Here the question is at which biaxial strain in the (0001) plane the strain normal to the plane of MoTe2 (P6_3/mmc) comes to −0.9 % (within 0.2 %). Calculations with optB88-vdW in CP2K provide the answer. Runs are available at -3, -1.5, +1.5 and +3 % and at no other settings.

Our first calculation was done at +3 %. It yields −1.6 %. The value so far is too low. Since a crystal that is stretched in a plane usually gets thinner across it, the next run moved to +1.5 %, which gave −0.8 %. This is within the tolerance of the target value, so the search ends here after two runs. For exactly −0.9 %, interpolating between the runs gives a setting of about +1.69 %.